In this section, the pressure was sought at which the lattice parameter a of CoNi2RuSi8 (R-3m) reached 3.7881 Å to within 0.0040 Å. The runs were made with r2SCAN in VASP. Calculations could be performed at 0, 3, 6, 9 and 12 GPa, and at these settings alone.

The value obtained in the first run, at 0 GPa, was 3.8070 Å. So far the result had been too high. It is known that pressure usually shortens the lattice parameters. The search therefore moved to 3 GPa, and this gave 3.7859 Å. This lay within the tolerance of the target, and the search ended there after two runs. An interpolation between the runs placed a value of exactly 3.7881 Å at about 2.69 GPa.